### How biaxial strain in the (001) plane controls the volume per atom of Al2SbAs (P-4m2)

At what biaxial strain in the (001) plane does the volume per atom of Al2SbAs (P-4m2) reach 26.514 Å³, within 0.040 Å³? Calculations with PBEsol in VASP answer this. For this search, the available settings are 0, +1, +2 and +3 %. Values in between cannot be calculated.

At 0 %, the first run gives 26.004 Å³. Our value is too low. Because stretching a crystal usually gives it more volume, the search moves toward +1 %. That run gives 26.255 Å³. The linear estimate from the last two runs is +2.0 %. Nearest to that is +2 %, which gives 26.495 Å³. The result matches 26.514 Å³ within the tolerance. We stop here.